Using the unnamed code at the r2SCAN level, I search 11 films that contain tungsten for a density of states near the Fermi level of 0.421 states/eV per atom, with a tolerance of 0.040 states/eV per atom, calculating one candidate at a time. The table gives the mean nearest-neighbour distance of every candidate, as obtained in earlier calculations.

```
candidate        crystal structure                    film  mean nearest-neighbour distance (Å)
Ta8W(100)                   I4/mmm                   4.9 Å                                2.709
RuWN(100)                   P4/nmm                   4.2 Å                                1.996
V4W3(001)                   I4/mmm                  10.6 Å                                2.565
WMo(010)                      Imma                   4.4 Å                                2.579
ThWB4(010)                    Cmmm                  14.4 Å                                2.049
NbWSi2C4(11-20)               P3m1                   7.8 Å                                1.902
W3MoSi8(010)                  Cmmm                  11.8 Å                                2.543
Ta10CuRuW8(110)                  –  9 Å, Cu at the surface                                2.704
NbWCN(11-20)                  P3m1                   7.3 Å                                2.109
TiW(010)                      Cmmm                  11.3 Å                                2.688
W2C(010)                      Pbcn                  12.1 Å                                2.083
```

I guide the selection by a trend seen in earlier results for films that contain tungsten: a larger mean nearest-neighbour distance mostly comes with a higher density of states near the Fermi level.

I start with NbWSi2C4(11-20), whose density of states near the Fermi level comes out as 0.225 states/eV per atom. The result falls short of the target. I therefore choose W2C(010), whose mean nearest-neighbour distance is larger at 2.083 Å, and obtain 0.498 states/eV per atom. A straight line through the last two results puts the target at a mean nearest-neighbour distance of about 2.032 Å. Of the remaining candidates, ThWB4(010) (2.049 Å) comes closest and gives 0.325 states/eV per atom. I stopped the search once no untried candidate remained with mean nearest-neighbour distance between 2.049 Å and 2.083 Å, the range implied by my results and by the search rule. In total I made three runs. The closest I came was W2C(010)'s 0.498 states/eV per atom.